We search 11 crystals of space group P1 that contain sulfur for a lattice parameter b of 6.443 Å, with a tolerance of 0.040 Å, calculating one candidate at a time with PBE+D3(BJ) in VASP. The mean atomic mass needs no calculation, as it is known for all candidates. It is shown in the table below.

\begin{tabular}{lr}
\hline
candidate & mean atomic mass (u) \\
\hline
Nb3Se2S4 & 62.8 \\
ZnCdAsPS6 & 47.6 \\
Se2S7 & 42.5 \\
SeS & 55.5 \\
W4Se3S5 & 94.4 \\
Li4H4SeSO10 & 15.1 \\
In4Sb4Te10SeS & 116.7 \\
TaW2MoS8 & 75.1 \\
TaNbW2S8 & 74.8 \\
SeS5 & 39.9 \\
Mo3Se2S4 & 63.8 \\
\hline
\end{tabular}

Previous work on crystals of space group P1 that contain sulfur shows that a higher mean atomic mass mostly comes with a larger lattice parameter b, which gives us a sensible order in which to try the candidates.

The search begins with Li4H4SeSO10, for which the result is 5.504 Å. The value lies below the target, and the next choice is therefore ZnCdAsPS6, with a higher mean atomic mass of 47.6 u. Its result is 6.122 Å. A straight line through the last two results puts the target at a mean atomic mass of about 64.5 u. Of the remaining candidates, Mo3Se2S4 comes nearest (63.8 u), and it gives 5.529 Å. Contrary to the rule of thumb, Mo3Se2S4 takes us further from the target. Clearly the mean atomic mass does not decide everything, but we carry on. To bring the value up, we pick a crystal with a higher mean atomic mass: W4Se3S5, at 94.4 u. This gives 6.404 Å. This crystal meets the requirement, so no further candidates need to be checked.